**A target longitudinal speed of sound among crystals that contain chlorine**

Among 9 crystals that contain chlorine I want to find one with a longitudinal speed of sound of 3.83 km/s, within 0.04 km/s. The longitudinal speed of sound is computed with SevenNet-0 in SevenNet 0.13.0 for one candidate after another.

I start from the mean nearest-neighbour distance of the candidates, which is known from earlier calculations:

\begin{tabular}{lrr}
\hline
candidate & structure & mean nearest-neighbour distance (Å) \\
\hline
Na6I5Cl & C2/m & 3.0766 \\
SrCl2 & fluorite & 3.0532 \\
Cu4ICl3 & P-43m & 2.3962 \\
LaLuPCl & R3m & 2.7734 \\
La2C2BrN4Cl & P-1 & 1.8739 \\
CsCdCl3 & cubic perovskite & 2.8919 \\
LiCl & zinc blende & 2.3935 \\
ZrTaCl6 & Fm-3m & 2.4541 \\
MnBiS2Cl & C2/m & 2.5899 \\
\hline
\end{tabular}

Within crystals that contain chlorine, earlier results point to a trend: the mean nearest-neighbour distance and the longitudinal speed of sound mostly move in opposite directions. I choose the next candidate with this in mind.

My first choice is CsCdCl3, with a result of 3.51 km/s.

The value falls short, so I look for a smaller mean nearest-neighbour distance and pick MnBiS2Cl, at 2.5899 Å. Its result is 3.27 km/s.

The result for MnBiS2Cl moved away from the target, against the rule of thumb, so the mean nearest-neighbour distance is not all that matters. I carry on with the search. Since the value lies below the target, I choose a crystal with a smaller mean nearest-neighbour distance. This is Cu4ICl3 (2.3962 Å), which gives 3.80 km/s.

This is near enough to 3.83 km/s, and I take this crystal as the one sought.